Which strain along [1-100] under uniaxial stress gives W3Te4Se2 (P3m1) the wanted minimum direct gap

We searched for the strain along [1-100] under uniaxial stress that gave W3Te4Se2 (P3m1) a minimum direct gap of 0.35 eV, within 0.01 eV. The calculations used r2SCAN+rVV10 in VASP. The answer had to come from runs at -1.6, -0.8, 0, +0.8 and +1.6 %. Those were the only settings allowed.

At -1.6 %, the first run gave 0.50 eV. The first run had used the setting at one end of the range. Its result was too high. Only settings on one side were left. The next was 0 %. It gave 0.43 eV. From the last two runs, a straight line gave about +1.83 %. We took +1.6 %, the closest available. It gave 0.35 eV. The run at +1.6 % gave 0.35 eV and met the target. We stopped after three runs.